The question here is at which biaxial strain in the (111) plane the density of PbSe (rock salt) reaches 8.477 g/cm³, within 0.006 g/cm³. I answered it with PBEsol calculations in GPAW 26.7.0. Keep in mind that we can run it at -1.5, -1, -0.5 and 0 %, and at no other setting.

At 0 %, the first calculation gave 8.398 g/cm³. The value so far is too low. Since stretching a crystal usually lowers its density, the next setting belongs on the side that corrects this, so I tried -1 %, which gives 8.473 g/cm³. This result is close enough to 8.477 g/cm³, so no further runs are needed. The search took two runs in total.